The aim was to find, among 9 crystals of space group C2/m, a crystal whose mean nearest-neighbour distance equals 2.127 Å to within 0.040 Å. Each candidate was calculated in turn using MACE-MPA-0 in MACE.

The mean atomic mass of every candidate is known in advance and is given in the following table.

```
candidate  mean atomic mass (u)
NbAs2                      80.9
Mg2P2O7                    20.2
NbMnGe4                    73.1
AlRuBi2O6                  64.2
CoPt2Rh                   138.0
Ti7C2N5                    30.7
Li2CO3                     12.3
TaAl6W                     65.8
AlBiO3                     56.8
```

For crystals of space group C2/m, previous calculations indicate that those with a higher mean atomic mass mostly also have a larger mean nearest-neighbour distance, and the next candidate was chosen on this basis.

The initial candidate was NbAs2, whose mean nearest-neighbour distance came out at 2.612 Å.

The result lies above the target. The next candidate, Ti7C2N5, has a lower mean atomic mass (30.7 u) and gave 2.107 Å.

As the value lies within the tolerance, this is the crystal sought, found after two runs.